The question was which of 8 crystals that contain magnesium had a mean nearest-neighbour distance of 2.802 Å, within 0.030 Å. It was answered by PET-OMAD-S calculations in UPET, one candidate after another. Each candidate's mean atomic mass was known beforehand, as listed here.

| candidate | structure | mean atomic mass (u) |
|---|---|---|
| Mg2Cd3Te5 | R3m | 102 |
| Rb2LuYMg8Sb8 | C2/m | 80 |
| Ca2MgS3 | P-3m1 | 33 |
| SrMg2InSn | I4mm | 74 |
| MgZnO2 | P4mm | 30 |
| RbKMg2F6 | Fm-3m | 29 |
| MgHg2Te3 | P3m1 | 135 |
| CsMg2TlCl6 | P-6m2 | 60 |

Candidates were chosen using a trend seen in earlier results for crystals that contain magnesium, where a higher mean atomic mass mostly came with a larger mean nearest-neighbour distance.

1. The search started from MgZnO2, which gave 2.110 Å.
2. The value fell short of the target, so the search moved to a higher mean atomic mass, taking MgHg2Te3 (135 u). It gave 2.808 Å.

The search ended here, since this crystal was the one being looked for.